Question for this entry: which of the 14 crystals that contain lithium reaches a mean nearest-neighbour distance of 3.087 Å (within 0.030 Å)? Each candidate gets its own MACE-MPA-0 calculation in MACE 0.3.16. The table below gives the mean atomic mass of each candidate, which I already had.

```
candidate   structure  mean atomic mass (u)
Li2VSe2         P-4m2                  44.6
LiTi2O4        spinel                  23.8
Li2NbF6         P-31m                  24.5
LiPb2BiO6      P4/mmm                  72.6
LiZnH2         P4/mmm                  18.6
LiPb        CsCl type                 107.1
LiAlO2         P4/mmm                  16.5
Li2Fe2AsP        P4mm                  38.6
Li2GeC       P6_3/mmc                  24.6
KLi6BiO6         R-3m                  27.6
Sr2LiReO6       Fm-3m                  46.4
Li8SiO6        P6_3cm                  12.0
NaLi5MnCl8       Immm                  26.4
Na3Li5Se4       P-43m                  35.0
```

I go by a trend among crystals that contain lithium: a higher mean atomic mass usually comes with a larger mean nearest-neighbour distance. Candidate 1 is Li2Fe2AsP. Result: 2.386 Å. Too low. I moved to LiPb2BiO6, whose mean atomic mass is higher (72.6 u), and got 2.287 Å. With LiPb2BiO6 the result got further from the target, so the mean atomic mass alone does not decide it. To bring the value up I chose LiPb, whose mean atomic mass of 107.1 u is higher. Its result is 3.096 Å. That matches 3.087 Å within tolerance, so I have my crystal.